## The density of HfWN2 (P-6m2) as a function of the pressure

We seek the pressure at which HfWN2 (P-6m2) attains a density of 15.351 g/cm³, within 0.020 g/cm³, using r2SCAN calculations in VASP. Calculations are, however, available only at 0, 2, 4 and 8 GPa, so the answer must be drawn from these settings alone.

A first calculation at 0 GPa produces 14.970 g/cm³.

Because pressure raises the density, a value that is too low indicates which side of the range to explore. The next run, at 4 GPa, yields 15.159 g/cm³.

A linear estimate from the last two points places the target near 8.1 GPa, so the next run is at 8 GPa, the closest setting available. It gives 15.340 g/cm³.

This agrees with the target of 15.351 g/cm³ to within the tolerance, and the search ends after three runs.